### The Fermi velocity of Au (fcc) as a function of biaxial strain in the (001) plane

We look for the biaxial strain in the (001) plane that brings the Fermi velocity of Au (fcc) to 13.85 ×10⁵ m/s, to within 0.01 ×10⁵ m/s, calculating with PBE in SIESTA 5.4.2. The settings available for the runs were 0, +1.5, +3 and +4.5 %, and no others.

Our first run is at 0 %, and it comes out at 13.65 ×10⁵ m/s. Our first run used the outermost setting there is, and the value it gave is too low. That leaves just one side to explore, so we move on to +1.5 %, which yields 13.67 ×10⁵ m/s. The last step went the right way but not far enough, so we go further, to +4.5 %. It gives 13.85 ×10⁵ m/s. The result is within the tolerance, so the search is complete after three runs in total.